This section determines, by SevenNet-l3i5+D3(BJ) calculations in SevenNet, the strain along [1-100] under uniaxial stress that brings the uniaxial stress of In6WO12 (R-3) to 1.413 GPa within 0.100 GPa. Runs can be performed at -1, -0.5, +0.5 and +1 %, and at no other setting.

The search begins at -1 %, where the value obtained is -1.370 GPa. The setting -0.5 % is chosen next, since the value so far is too low and more stretching needs more tensile stress. The calculation at -0.5 % gives -0.689 GPa. A straight line through the two most recent runs puts the target at roughly +1.04 %. The next run uses +1 %, the closest possible setting, and yields 1.382 GPa. The deviation from 1.413 GPa is within the tolerance. The search is complete after three runs.